# Choice of the pressure for a wanted lattice parameter a in GdBi2IO4 (P4/mmm)

For GdBi2IO4 (P4/mmm), a lattice parameter a of 3.972 Å is wanted, within 0.003 Å. The pressure that gives it is found from PET-OMat-S calculations in UPET. Only the settings 0, 2, 4 and 6 GPa are available for runs.

The starting point is 6 GPa. There, 3.916 Å is found.
The present value is too low. The side to search is set by a known relation: pressure usually shortens the lattice parameters. Accordingly 4 GPa is used. It yields 3.931 Å.
By a linear estimate, about -1.5 GPa is needed. This is rounded to 0 GPa. There, 3.972 Å is obtained.
With this, the tolerance is met after three runs. No further runs are made.